Question: at which pressure does the band gap of SiO2 (P3_221) reach 10.06 eV, within 0.01 eV? Answered with GLLB-SC calculations in GPAW 26.7.0. Before the calculations, each structure was relaxed using LDA. Only the settings 0, 1.5, 3 and 4.5 GPa are open for runs.

Run 1 at 4.5 GPa yields 10.23 eV.

First run at an extreme setting: the value is too high. All remaining settings lie on one side of it. Next is 3 GPa, with a result of 10.14 eV.

Drawing a straight line through the last two results gives about 1.7 GPa. 1.5 GPa is the nearest setting and yields 10.06 eV.

That is near enough to 10.06 eV, so the search ends after three runs.